Selecting from crystals of three elements by band gap

The workflow calculates the band gap of 14 crystals of three elements, one at a time. It stops when a result lies within 0.2 eV of 3.9 eV. The calculations use HSE06 in the unnamed code. Before these calculations, the structures had been relaxed with PBEsol. For all candidates, the mean atomic mass is known in advance. It is listed in the following table.

| candidate | structure | mean atomic mass (u) |
|---|---|---|
| LaTaO4 | Cmc2_1 | 63.98 |
| LuHO2 | Pa-3 | 51.99 |
| Ba3Sc2O6 | I4/mmm | 54.35 |
| GaIn2P3 | Imm2 | 65.38 |
| NbCrN2 | R-3m | 43.23 |
| Ca3CdO4 | P4/mmm | 37.08 |
| ZrTaV4 | I-4m2 | 79.32 |
| Hf3TiN4 | Pm-3m | 79.92 |
| AgGaS2 | I-42d | 60.43 |
| GaInO3 | R3c | 46.51 |
| PdMoGe2 | P2_1 | 86.91 |
| Si3SnO8 | Immm | 27.58 |
| K2Na3Br5 | I4/mmm | 54.67 |
| ScIn3N4 | Pm | 55.68 |

Earlier results cover crystals of three elements. They show that a higher mean atomic mass mostly comes with a smaller band gap. The workflow uses this to pick candidates. The search begins with LaTaO4, which gives a band gap of 5.0 eV. The target is lower than this result. The next choice is ZrTaV4, whose mean atomic mass is higher, at 79.32 u. It gives 0.0 eV. A linear estimate from the last two results points to a mean atomic mass of about 67.35 u. The closest remaining candidate is GaIn2P3, with 65.38 u. Its result is 1.7 eV. The interval for the wanted mean atomic mass is now bounded by 63.98 u and 65.38 u. This interval follows from the results so far and the search rule. No untried candidate lies inside it, so the search ends here. In total, three runs were made. The nearest value came from LaTaO4, at 5.0 eV.